# Search among crystals that contain selenium for a given minimum direct gap

Which of 11 crystals that contain selenium has a minimum direct gap within 0.080 eV of 2.299 eV? Candidates are calculated one by one with LDA in SIESTA. Geometries come from a prior relaxation with PBEsol.

The following table gives the known mean atomic mass of each candidate.

```
candidate               mean atomic mass (u)
WSe3 (P4/mbm)                         105.19
GaAsP2Se6 (P2_1)                       68.04
Zr3HfSe8 (P-43m)                       90.33
MgCdSe2 (P3m1)                         73.66
MgCd3Te2Se2 (P3m1)                     96.83
Pb5SeS4 (Immm)                        124.32
Pb6SeS5 (P-3m1)                       123.54
Li2CdSiSe4 (I-4)                       58.78
ZnBeSe2 (P3m1)                         58.08
Cs2TiCu2Se4 (P4_2/mcm)                 84.07
MgHgSe2 (Pm)                           95.71
```

The candidates are crystals that contain selenium. For such crystals that contain selenium, earlier results link a higher mean atomic mass with a smaller minimum direct gap in most cases. The choice relies on this link.

The search starts with MgCdSe2, which gives 1.241 eV. Since the value is below the target, a crystal with a lower mean atomic mass is chosen next. This is ZnBeSe2 (58.08 u), which gives 2.291 eV. This crystal is the one that was looked for, and the search ends here.